**Which biaxial strain in the (010) plane gives the wanted strain normal to the plane for Al2NiPt (P2_1)**

I want the biaxial strain in the (010) plane at which the strain normal to the plane of Al2NiPt (P2_1) reaches -0.7 %, within 0.1 %. I calculate it with PBEsol in VASP 6.6.1. Only -1.6, -0.8, +0.8 and +1.6 % can be computed, so I stay with those.

First run, at -1.6 %: 1.4 %.

So far the result is too high. I know that a crystal that is stretched in a plane usually gets thinner across it. That points to +0.8 %, and there I got -0.6 %.

That meets the target: +0.8 %, with -0.6 %.